Which of 14 crystals of space group I-4 has a mean nearest-neighbour distance of 2.69 Å, give or take 0.02 Å? To answer this, we calculate the mean nearest-neighbour distance of one candidate after another, using PET-MAD-S 1.6+D3(BJ) in UPET. To guide the choice, the table below lists the mean atomic mass of each candidate, which is already known.

```
candidate   mean atomic mass (u)
GaInAg2Te4                113.84
AlIn2BN4                   40.43
In5As4P                    90.48
CaHfTiPbO6                 56.96
GaAsS4                     45.48
ZnBeGaCuS4                 41.99
ZnGa2S4                    47.58
NaIn2AgS4                  61.09
GaInCu2Te4                102.75
SrCaScVO6                  31.96
InAsS4                     53.00
Zn2GeSnAs4                 77.72
AlAsS4                     38.36
ZnAlGaS4                   41.48
```

Since earlier results for crystals of space group I-4 show that those with a higher mean atomic mass mostly have a larger mean nearest-neighbour distance, we let the mean atomic mass guide our choice.

As a first candidate we take AlIn2BN4, which gives 1.78 Å.

That falls short of the target, so we move to GaInAg2Te4, which has a higher mean atomic mass of 113.84 u. The calculation gives 2.69 Å.

With this result the search is over, because this crystal is the one being sought.